The question is which of 14 crystals with the rock-salt structure has a minimum direct gap of 8.01 eV, within 0.20 eV. The minimum direct gap is calculated with G0W0@LDA in ABINIT, one candidate at a time. Structure relaxation was done earlier, with r2SCAN. The candidates and their known mean atomic masses are as follows.

```
candidate  mean atomic mass (u)
SrS                          60
KI                           83
KCl                          37
CaO                          28
CaS                          36
NaCl                         29
NaBr                         51
SrO                          52
RbBr                         83
BaTe                        132
InCl                         75
SrTe                        108
LiBr                         43
RbI                         106
```

In earlier results for crystals with the rock-salt structure, the minimum direct gap was mostly smaller where the mean atomic mass was higher. I took this as the guide for the search.

LiBr comes first. The calculation gives 7.22 eV. Since the value is too low, the next choice is NaCl, whose mean atomic mass is lower at 29 u. The result is 8.08 eV. This is the crystal I was looking for, so the search ends here.